We look for the strain along [010] under uniaxial stress that gives TaCrS4 (Cmmm) a transverse strain of -0.112 %, within 0.020 %. Each run is a MACE-MPA-0 calculation in MACE 0.3.16. Runs were possible at a fixed set of settings only. These were -1.5, -0.75, +0.75 and +1.5 %.

We start at -1.5 %. The result is 0.256 %. The current value is too high. Here the physics helps, since a crystal that is stretched in one direction usually shrinks across it. The next setting is therefore -0.75 %. It gives 0.121 %.

A linear estimate puts the target at roughly +0.54 %. We try +0.75 %, the nearest setting, and get -0.107 %. This is close enough. At +0.75 %, the value is -0.107 %. The search took three runs.